**Density of Sn (I4/mmm) as a function of biaxial strain in the (110) plane**

Calculations with r2SCAN in VASP were used to find the biaxial strain in the (110) plane giving Sn (I4/mmm) a density of 7.228 g/cm³, within 0.009 g/cm³. Only the settings -2.4, -1.2, 0, +1.2 and +2.4 % were available for the runs.

The run at -2.4 % came first and gave 7.310 g/cm³.

With the value so far too high, the search moved to the side indicated by the physics, because stretching a crystal usually lowers its density. The run at 0 % gave 7.226 g/cm³.

The value lay within the tolerance, which ended the search.